Matching a target Debye temperature among crystals of space group P1 that contain tellurium

The task is to find, among 9 crystals of space group P1 that contain tellurium, one with a Debye temperature of 163 K ± 2 K. Candidates are calculated one by one with PET-MAD-S 1.6 in UPET 0.3.1. For each candidate, the mean nearest-neighbour distance is already known from earlier calculations. The values follow.

```
candidate       mean nearest-neighbour distance (Å)
Al2CuAgTe4                                    2.594
Li2ZnGeTe2Se2                                 2.491
Zn3Cd3Te4SeS                                  2.574
ZnCu2GeTeSe3                                  2.433
Cd12TeSeS10                                   2.558
ZnCdHgTe3                                     2.711
Cd4HgTe4Se                                    2.757
Zn2CdHg3Te6                                   2.711
Cd2Cu4Si2Te7Se                                2.534
```

The candidates are crystals of space group P1 that contain tellurium. In earlier results for such crystals, a larger mean nearest-neighbour distance mostly went with a lower Debye temperature. This rule guides the search.

First comes Cd4HgTe4Se, with a Debye temperature of 151 K.

The value is too low. So the next pick is Zn2CdHg3Te6, whose mean nearest-neighbour distance is smaller, at 2.711 Å. It gives 162 K.

Its value meets the target of 163 K. This is the crystal that was looked for.